**Selecting from selenium-doped crystals by change in volume per atom**

Which of the 10 selenium-doped crystals reaches a change in volume per atom of 4.982 %, within 0.200 %? To answer this, PBEsol calculations in VASP 6.6.1 are run for one candidate at a time. The table below lists the distance to the site's neighbours for each candidate, taken from earlier calculations.

| candidate | crystal structure | defect | mean distance to neighbours (Å) |
|---|---|---|---|
| CdHgS2 | P6_3mc | Se-doped, cell of 32 atoms | 2.62 |
| CaCuSb | P6_3/mmc | Se-doped, cell of 24 atoms | 2.50 |
| LaBr3 | P6_3/m | Se-doped, cell of 24 atoms | 3.04 |
| Al6SbAsP4 | Cm | Se-doped, cell of 36 atoms | 2.54 |
| Ge3N4 | P6_3/m | Se-doped, cell of 28 atoms | 2.40 |
| ZnCdTe2 | P3m1 | Se-doped, cell of 36 atoms | 2.60 |
| Ga4PN3 | P-43m | Se-doped, cell of 32 atoms | 2.36 |
| AlH6ClO4 | C2/c | Se-doped, cell of 48 atoms | 2.27 |
| ZrHf3CN3 | R3m | Se-doped, cell of 32 atoms | 2.49 |
| KB6 | Pm-3m | Se-doped, cell of 28 atoms | 2.06 |

Guiding the choice is a trend seen in earlier results for selenium-doped crystals, where a larger distance to the site's neighbours mostly goes with a smaller change in volume per atom. For Se-doped LaBr3, the first candidate, the change in volume per atom comes out as 0.212 %. This is too low, so a crystal with a smaller distance to the site's neighbours is next: Se-doped ZrHf3CN3, with 2.49 Å. It gives 3.423 %. From a linear estimate through the last two results, the target lies near a distance to the site's neighbours of 2.22 Å. The closest remaining candidate is Se-doped AlH6ClO4, at 2.27 Å, which gives 1.206 %. With Se-doped AlH6ClO4, the result moves away from the target, so the distance to the site's neighbours cannot be all that matters. The search proceeds. Since the result is below the target, the next candidate has a smaller distance to the site's neighbours. The choice is Se-doped KB6 (2.06 Å), which gives 4.919 %. This crystal is the one the search was looking for, found after four runs.